Worked problem: a target surface energy among films with (10-10) faces

Problem: which of 12 films with (10-10) faces has a surface energy of 1.8 J/m², within 0.1 J/m²? The surface energy is calculated with PBEsol in GPAW 26.7.0, one candidate at a time. Known mean nearest-neighbour distances of the candidates, from earlier calculations, are listed below.

| candidate | crystal structure | film | mean nearest-neighbour distance (Å) |
|---|---|---|---|
| Ta2NbN3(10-10) | P-62m | 13.5 Å | 2.0454 |
| VP(10-10) | NiAs type | 5.4 Å | 2.3397 |
| AlGa(10-10) | R-3m | 10.0 Å | 2.7745 |
| ZrTa2C3(10-10) | P-3m1 | 5.5 Å | 2.0397 |
| CsRbCl2(10-10) | P-3m1 | 12.0 Å | 3.2304 |
| Zr2HfN3(10-10) | P-3m1 | 11.1 Å | 2.1648 |
| GeTe(10-10) | NiAs type | 7.4 Å | 2.7801 |
| LiTiS2(10-10) | P-3m1 | 11.7 Å | 2.3980 |
| CdS(10-10) | NiAs type | 6.6 Å | 2.6472 |
| Na3Bi(10-10) | P6_3/mmc | 4.7 Å | 2.9109 |
| Sn3Te2Se(10-10) | P-3m1 | 3.8 Å | 2.8444 |
| MoSiC2(10-10) | P6_3mc | 10.7 Å | 1.8951 |

Guide for the choice: in earlier results for films with (10-10) faces, the surface energy is mostly lower where the mean nearest-neighbour distance is larger.

The search begins with Sn3Te2Se(10-10), which gives 0.5 J/m². The result lies below the target, so LiTiS2(10-10), whose mean nearest-neighbour distance is smaller at 2.3980 Å, is tried. It gives 0.7 J/m². To bring the value up, Ta2NbN3(10-10) is taken next, since its mean nearest-neighbour distance is smaller (2.0454 Å). The result is 3.6 J/m². Next comes VP(10-10), whose mean nearest-neighbour distance of 2.3397 Å is nearest to 2.2643 Å, where a straight line through the last two results reaches the target. It gives 1.9 J/m². Match found. The search is complete after four runs.